Locating the strain along [001] under uniaxial stress that yields a desired density for HfVMn (Imma)

For HfVMn (Imma), we vary the strain along [001] under uniaxial stress until the density matches 10.746 g/cm³ to within 0.006 g/cm³, calculated with WC in SIESTA. Runs can be carried out only at -2, -1, 0, +1 and +2 %, with no intermediate settings.

The first run, at 0 %, gives 10.694 g/cm³. -1 % is chosen next because the value is too low and stretching a crystal usually lowers its density. This run gives 10.722 g/cm³. Linear estimation from the two latest runs gives about -1.9 %. The nearest available setting is -2 %, which returns 10.749 g/cm³. This lies within the tolerance, and the search ends after three runs.